The search seeks, among 11 crystals of two elements, one with an elastic constant C11 of 233.81 GPa to within 10.00 GPa, calculating each candidate in turn with MACE-MPA-0 in MACE 0.3.16. The table lists the volume per atom of each candidate as obtained in earlier calculations.

<table>
<tr><th>candidate</th><th>volume per atom (Å³)</th></tr>
<tr><td>Pt2Ru3 (P-3m1)</td><td>16.721</td></tr>
<tr><td>TiO2 (I4_1/amd)</td><td>11.809</td></tr>
<tr><td>TaB2 (I4_1/amd)</td><td>9.104</td></tr>
<tr><td>NiW3 (Fm-3m)</td><td>14.847</td></tr>
<tr><td>Pd2Si (antifluorite)</td><td>15.696</td></tr>
<tr><td>CaAl6 (Pm-3m)</td><td>33.366</td></tr>
<tr><td>VIr (P4/mmm)</td><td>13.819</td></tr>
<tr><td>TaFe3 (Fm-3m)</td><td>12.993</td></tr>
<tr><td>ThCu2 (P6/mmm)</td><td>19.707</td></tr>
<tr><td>CrRe2 (P-3m1)</td><td>14.238</td></tr>
<tr><td>Co7Ni2 (P-31m)</td><td>10.935</td></tr>
</table>

Among crystals of two elements, a larger volume per atom has mostly gone with a lower elastic constant C11 in earlier results. The choice of candidates follows this rule. The first calculation, of TaFe3, yields 264.13 GPa. To lower the result, CrRe2, with a larger volume per atom of 14.238 Å³, is calculated next: 350.14 GPa. The value for CrRe2 runs against the expected trend, and volume per atom alone does not determine the outcome. To lower the result, ThCu2, with a larger volume per atom of 19.707 Å³, is calculated next: 149.64 GPa. The last two results, joined by a straight line, point to a volume per atom near 17.411 Å³. Among those left, Pt2Ru3 at 16.721 Å³ is closest, and it gives 206.13 GPa. From the last two results, a linear estimate gives a volume per atom of about 15.258 Å³. The closest candidate left is NiW3 (14.847 Å³), which gives 231.99 GPa. This crystal is therefore the one sought, and the search ends.